# HfTi2TaSi8 (Pm): the pressure at which a target change in volume per atom is reached

The change in volume per atom of HfTi2TaSi8 (Pm) is to be brought to −1.84 %, within 0.30 %, by choice of the pressure. Runs at several settings are calculated with PET-MAD-S 1.6 in UPET. Runs may be carried out at 2, 4, 6 and 8 GPa, and at no other settings.

At 4 GPa, a value of −2.67 % is found in the first run. The result is too low, and the direction cannot be told from a single run. At 2 GPa, −1.39 % is then found. The target of −1.84 % could not be met within the tolerance. It lies between the results for 2 GPa and 4 GPa, two neighbouring settings, of which 2 GPa comes closer with −1.39 %. Interpolating linearly between the two results, −1.84 % is reached at about 2.7 GPa.